This page records a search for the biaxial strain in the (0001) plane that brings the maximum zone-centre phonon frequency without LO shift of Ca2N (R-3m) to 411 cm⁻¹ (tolerance 2 cm⁻¹), using revPBE in SIESTA 5.4.2. Runs are possible at -1.5, -0.75, 0, +0.75 and +1.5 % and at no other settings.

Starting at 0 %, I get 396 cm⁻¹. That is too low, and one run does not show which way to go, so I tried -1.5 %. It gives 412 cm⁻¹. This meets the target of 411 cm⁻¹ within the tolerance, and I stopped after two runs. For exactly 411 cm⁻¹, interpolation between the runs gives about -1.406 %.